The task is to find, among 12 crystals of space group Cm that contain phosphorus, one with a formation energy of −1.06 eV/atom, within 0.04 eV/atom. Candidates are calculated one by one with PBEsol in GPAW.

The volume per atom of every candidate has been calculated before. These values appear in the table.

```
candidate	volume per atom (Å³)
TaNb2P3	15.5
Mo2As3P	16.0
Bi2Sb2P3Br3	28.9
AlIn2PN2	16.7
TaNb3AsP3	15.9
Al2B3As4P	16.5
Al5Sb3AsP	25.9
In4AsP3	25.9
Zn3Al3As2PS3	20.7
AuHgPbP2	22.0
Ga4As3P	22.4
Al3As2P	22.1
```

Earlier work on crystals of space group Cm that contain phosphorus links volume per atom to formation energy. A larger volume per atom mostly comes with a higher formation energy. The choice of candidates follows this.

1. In4AsP3 is calculated first and gives −0.21 eV/atom.
2. This is too high. The next candidate should have a smaller volume per atom. TaNb2P3, at 15.5 Å³, gives −1.09 eV/atom.

This crystal is the one we were looking for. The search ends after two runs.